**Selecting from crystals of space group P-3m1 a crystal with a required density**

The target is a density of 9.96 g/cm³, within 0.30 g/cm³, among 12 crystals of space group P-3m1. Calculations with PBE in VASP were done for one candidate at a time.

The mean atomic mass was already available for all the candidates and is listed below.

```
candidate,mean atomic mass (u)
Sc5S,43
BP4,27
Al2N,23
Y2I3,112
Mg4Se,35
Si3Sb2,66
ScH3Br2,35
RuH2Cl,35
AlRu4,86
MgB,18
TaMo2B3,68
Sc2Ga4S,57
```

Previous results indicate that, for crystals of space group P-3m1, those with a higher mean atomic mass tend to have a higher density as well. I used this to select the candidates.

The first candidate is BP4, and its density comes out as 3.51 g/cm³.

As this is too low, a crystal with a higher mean atomic mass was needed, and AlRu4, at 86 u, gives 10.33 g/cm³.

As this is too high, a crystal with a lower mean atomic mass was needed, and TaMo2B3, at 68 u, gives 9.82 g/cm³.

Since this is within the tolerance, the search ended here with the crystal that was being looked for, having needed three runs.